The minimum direct gap of NaN3 (R-3m) as a function of strain along [0001] under uniaxial stress

This section determines the strain along [0001] under uniaxial stress at which the minimum direct gap of NaN3 (R-3m) reaches 4.409 eV, within 0.007 eV. The answer is obtained from PBEsol calculations in Quantum ESPRESSO. The available runs are restricted to the settings 0, +1, +2 and +3 %.

The initial run is made at +1 % and gives 4.366 eV.

The result lies below the target. To establish the direction, a second calculation is carried out at +2 %, which yields 4.322 eV.

A linear estimate from the last two runs places the target near 0.0 %. The closest setting available, 0 %, yields 4.410 eV.

This meets the target within the tolerance, and the search is concluded.

The following table summarises every run in the order in which it was carried out.

\begin{tabular}{lr}
\hline
strain (\%) & minimum direct gap (eV) \\
\hline
1 & 4.366 \\
2 & 4.322 \\
0 & 4.410 \\
\hline
\end{tabular}